Finding the strain along [11-20] under uniaxial stress that gives HfOsSi (P-62m) a target transverse strain

The goal is a transverse strain of 0.411 %, within 0.070 %, for HfOsSi (P-62m), and the setting we vary is the strain along [11-20] under uniaxial stress. All runs use PBEsol in the unnamed plane-wave code. Runs are only possible at the following settings: -2.4, -1.2, +1.2 and +2.4 %.

At +2.4 %, the first calculation yields −0.682 %.

Our current value is too low. Physics points the way here: a crystal that is stretched in one direction usually shrinks across it. Following that, we moved to −1.2 % and obtained 0.369 %.

This meets the tolerance, and the search is finished.